Among 10 crystals that contain carbon, I searched for one whose formation energy is -0.3017 eV/atom to within 0.0400 eV/atom. Each candidate was calculated separately with PET-MAD-S 1.6 in UPET.

From earlier calculations I already have the volume per atom for every candidate, as shown in the following table.

| candidate | volume per atom (Å³) |
|---|---|
| Ta2NbC3 (R32) | 11.62 |
| SiSnC (Cm) | 17.85 |
| BaPd2SeC (P4mm) | 19.88 |
| ZrSi5Ge4C2 (Pm) | 17.08 |
| VMoC2 (R3m) | 12.14 |
| TiWC (Cmmm) | 12.69 |
| Ti5CN4 (R-3m) | 9.69 |
| V4C (Pm-3m) | 12.35 |
| Si3Ge2Sn3C4 (P3m1) | 16.33 |
| V2C (CdI2 type) | 10.75 |

To choose among the candidates, I rely on earlier results for crystals that contain carbon, which show that those with a larger volume per atom mostly have a higher formation energy.

1. Starting candidate: V4C, result -0.1625 eV/atom.
2. Since the value exceeds the target, I took VMoC2, whose volume per atom is smaller at 12.14 Å³. The result was 0.1725 eV/atom.
3. For VMoC2 the value moved the wrong way, so the volume per atom is only a rough guide. The search continued. Since the value exceeds the target, I took Ti5CN4, whose volume per atom is smaller at 9.69 Å³. The result was -1.8231 eV/atom.
4. The two latest results, joined by a straight line, point to a volume per atom of roughly 11.56 Å³. I chose Ta2NbC3, whose volume per atom of 11.62 Å³ is closest, and got -0.3173 eV/atom.

That matches the target of -0.3017 eV/atom within the tolerance, so this is the crystal I was after.